Here the target is a density of 10.36 g/cm³, within 0.20 g/cm³. There are 13 crystals that contain tantalum to choose from. We work through them one at a time with vdW-DF3-opt1 in Quantum ESPRESSO 7.5.

The mean atomic mass is already known for every candidate. It is listed below.

\begin{tabular}{lrr}
\hline
candidate & structure & mean atomic mass (u) \\
\hline
HfTaSi & Fmmm & 129.17 \\
Ta2V & I4/mmm & 137.61 \\
ZrTaV4 & F-43m & 79.32 \\
TaPd & CsCl type & 143.69 \\
TaNb2Ge6 & C222 & 89.17 \\
TaV2 & cubic Laves & 94.28 \\
TaNb2Al7Cu2 & Cm & 56.89 \\
Ta2PdO6 & P4\_2/mnm & 62.70 \\
TaV2Ge6 & C222 & 79.85 \\
TaW2Ge6 & C222 & 109.38 \\
Ta2PdO6 & Cmmm & 62.70 \\
TiTa & WC type & 114.41 \\
TaPd & P4/nmm & 143.69 \\
\hline
\end{tabular}

Earlier results for crystals that contain tantalum show a pattern. Those with a higher mean atomic mass mostly have a higher density. This guides our choice. The first candidate is Ta2PdO6 (Cmmm). Its density comes out at 8.75 g/cm³. That is too low. So we pick a crystal with a higher mean atomic mass: TaV2Ge6, whose mean atomic mass is 79.85 u. It gives 8.88 g/cm³. The result is below the target. We move to TaV2, with a higher mean atomic mass of 94.28 u. Its result is 10.70 g/cm³. A straight line through the last two results puts the target at a mean atomic mass of about 91.58 u. Of the candidates left, TaNb2Ge6 comes nearest, at 89.17 u, and it gave 9.26 g/cm³. The search ends here without a match. The results so far and the rule behind the search suggest that the wanted crystal should have a mean atomic mass between 89.17 u and 94.28 u. None of the untried candidates falls in that range. The closest result was that of TaV2, at 10.70 g/cm³.